Among 12 crystals that contain iron, we look for one with a net spin moment per atom of 0.210 μB, within 0.040 μB. Each candidate is calculated in turn with PBEsol in SIESTA 5.4.2. The structures used here had first been relaxed with LDA. The candidates and their densities of states near the Fermi level, as found in earlier calculations, are these:

```
candidate,structure,DOS within 0.2 eV of the Fermi level (states/eV per atom)
FeCo5Pd2,P3m1,0.893
Ca2FeCoO6,Fm-3m,0.375
YFe2CoH6,Amm2,0.618
La2ScFeO6,P4/mmm,0.358
CrFeNi4Pt2,Pmmm,1.078
FeNi4PdPt2,Pmmm,1.095
FeCoNi4Pt2,Pmmm,1.202
TiFeNi4Pt2,Pmmm,0.568
Fe3Co2Pd2,R3m,1.126
MnFe2Si,Heusler,0.981
MnFeNi6,P4/mmm,0.747
Sr2FeCoO6,Fm-3m,0.411
```

Previous work on crystals that contain iron shows that their densities of states near the Fermi level and net spin moments per atom mostly increase together, which guides the selection.

The calculation for Sr2FeCoO6, the first candidate, gives 0.564 μB.

The last value is too high. A lower density of states near the Fermi level points to La2ScFeO6, at 0.358 states/eV per atom, which gives 0.233 μB.

This result lies within the tolerance, which identifies the crystal being searched for.